For Ba2TaBiS6 (Fm-3m), the question is at which pressure the minimum direct gap reaches 0.977 eV, within 0.005 eV. Calculations with PBEsol in PySCF 2.15.1 answer it one run at a time. It helps to keep in mind that the calculations cover just 0, 2, 4 and 8 GPa, and nothing beyond these settings.

At 0 GPa, the starting point, the result is 1.023 eV.
The first run already used a setting at one end of the available range, and its result came out too high. That leaves only settings on one side to try, so the next run uses 4 GPa. It gives 0.978 eV.
This result is within the tolerance, which brings the search to an end.